## Tuning the lattice parameter b of NbWAsP3 (Cm) by pressure

The question is which pressure brings the lattice parameter b of NbWAsP3 (Cm) to 3.103 Å, within 0.006 Å. Each run uses PBEsol in GPAW 26.7.0. Only the settings 0, 4, 8 and 16 GPa are available for runs.

Starting at 0 GPa gives 3.222 Å.

It is known that pressure usually shortens the lattice parameters. With the current value too high, the next setting is 4 GPa, giving 3.189 Å.

On a straight line through the last two points, the target lies at about 14.4 GPa. A run at the nearest setting, 16 GPa, gives 3.106 Å.

The result lies within tolerance, and the search is complete after three runs.